Calculations with PBE in Quantum ESPRESSO were run for BaMgSe2 (R-3m) to find the pressure giving a band gap of 1.66 eV, within 0.02 eV. Calculations were possible only at 0, 2, 4 and 6 GPa, so the search was restricted to these settings.

At 0 GPa, the first calculation gave 1.85 eV. The opening run sat at one end of the range of settings, and its result was too high. That left settings on one side only, and the run at 4 GPa that followed gave 1.62 eV. Because the runs at 0 GPa and 4 GPa lay on either side of the target, the calculation was repeated at 2 GPa, between them, giving 1.73 eV. The search ended without a match. Between 2 GPa and 4 GPa, which are neighbours among the available settings, the result crossed 1.66 eV, yet neither value was close enough. Of the two, 4 GPa was closer with 1.62 eV. Interpolating linearly gave an estimate of about 3.3 GPa.

For reference, the runs described above are given below in the order in which they were performed.

```
pressure (GPa),band gap (eV)
0,1.85
4,1.62
2,1.73
```